The band gap is to be 0.693 eV, within 0.040 eV, for one of 12 crystals that contain selenium. Candidates are calculated singly with PBE+D3(BJ), using CP2K 2026.2. The candidates and their formation energies, as found in earlier calculations, are given in the table.

| candidate | structure | formation energy (eV/atom) |
|---|---|---|
| SbAsTe2Se | R3m | -0.12 |
| Sb2Se3 | Pnma | -0.24 |
| CdSe | rock salt | -0.51 |
| PSe | P-3m1 | 0.03 |
| Ga4TeSe2S | P2/m | -0.56 |
| Se3O4 | Pmmm | -0.12 |
| Cd2PbSe3 | I-4m2 | -0.43 |
| GeSnSe3S | P1 | -0.27 |
| AgAuSe | Fddd | 0.07 |
| SrSeS | Cc | -1.46 |
| Bi4Sb4Te5SeS6 | Pm | -0.22 |
| Cd6TeSe2S3 | Cm | -0.57 |

In earlier results for crystals that contain selenium, the formation energy and band gap mostly move in opposite directions, a higher formation energy going with a smaller band gap. This shapes the choice. We begin with Se3O4, which gives 0.000 eV. Too low, so Ga4TeSe2S is tried next, with its lower formation energy of -0.56 eV/atom. Result: 0.714 eV. This crystal therefore meets the requirement, which ends the search.